### Screening of films with (11-20) faces that contain selenium for a given ionisation energy

Among 12 films with (11-20) faces that contain selenium, we searched for one with an ionisation energy of 6.121 eV to within 0.030 eV. Each candidate was calculated in turn with r2SCAN as implemented in VASP.

Earlier calculations provide the mean nearest-neighbour distance for every candidate. These values are given in the following table.

```
candidate          crystal structure    film  mean nearest-neighbour distance (Å)
Mg3HgSe2S2(11-20)               P3m1  10.4 Å                                2.467
MgZn2Se3(11-20)                 P3m1   6.1 Å                                2.422
ZnCdSe2(11-20)                  P3m1   8.3 Å                                2.463
MgCd2Te2Se(11-20)               P3m1   8.9 Å                                2.674
MgBeSe2(11-20)                  P3m1   9.7 Å                                2.287
Mg3Se2S(11-20)                  P3m1   8.3 Å                                2.450
Zn3Te2Se(11-20)                 P3m1   4.3 Å                                2.476
Ge4SnTe4Se(11-20)                R3m   4.2 Å                                2.732
Cd2SeS(11-20)                   P3m1   6.3 Å                                2.525
MgZnSeS(11-20)                  P3m1   4.0 Å                                2.336
Cd4Te2SeS(11-20)                 R3m  11.0 Å                                2.650
ZnHgTeSe(11-20)                 P3m1   8.6 Å                                2.514
```

Earlier results for films with (11-20) faces that contain selenium show that those with a larger mean nearest-neighbour distance mostly have a lower ionisation energy. This trend guides the choice of candidates.

We started with MgZnSeS(11-20), which gave 6.524 eV.

Since the value was above the target, we chose a crystal with a larger mean nearest-neighbour distance. The choice was Mg3HgSe2S2(11-20), at 2.467 Å, which gave 6.093 eV.

It is therefore the crystal that was looked for. The search required two runs.